# Which of the crystals that contain oxygen comes closest to the wanted minimum direct gap

The question here is which of 10 crystals that contain oxygen has a minimum direct gap of 2.9 eV, within 0.1 eV, where the minimum direct gap is calculated with optB88-vdW in VASP one candidate at a time. The crystal structures used here had been relaxed beforehand with PBE.

The following table lists the mean atomic mass of all candidates, which is already available.

| candidate | mean atomic mass (u) |
|---|---|
| TaPb2AsO6 (Fm-3m) | 76.6 |
| HfSnPb2O6 (P4/mmm) | 80.8 |
| Ti2SnPb3O9 (P4/mmm) | 65.3 |
| ZnSiO3 (Pmn2_1) | 28.3 |
| TiSi2O6 (C2) | 22.2 |
| Na2SO4 (Cmcm) | 20.3 |
| GeO2 (P3_121) | 34.9 |
| SrLi2Nb2O7 (Cmcm) | 33.3 |
| HfSnPb2O6 (Pmm2) | 80.8 |
| HfTiGe2O8 (I-4m2) | 41.6 |

Earlier results for crystals that contain oxygen show that those with a higher mean atomic mass mostly have a smaller minimum direct gap, and this guides which candidate to try next.

Starting with TiSi2O6, the minimum direct gap is 4.2 eV. Because the result is too high, we choose HfTiGe2O8 next, whose mean atomic mass of 41.6 u is higher. Its value is 2.9 eV. This crystal meets the tolerance, and the search closes after two runs.